Calculations with PBE+D3(BJ) in VASP 6.6.1 are used to determine the biaxial strain in the (0001) plane at which WMo3Se2S6 (P3m1) has a mean nearest-neighbour distance of 2.4307 Å, to within 0.0010 Å. Calculations are available only at the following settings: 0, +1, +2 and +3 %.

A first calculation at +3 % gives a value of 2.4452 Å. The current value is too high, and the physics offers a clear guide here: stretching a crystal usually moves its atoms apart. Following this, the search turns to +2 %, where the value is 2.4379 Å. Fitting a straight line to the last two results gives an estimate of about +1.0 %. The nearest available choice is +1 %, where the calculation returns 2.4307 Å. This meets the target of 2.4307 Å within the tolerance, which concludes the search after three runs.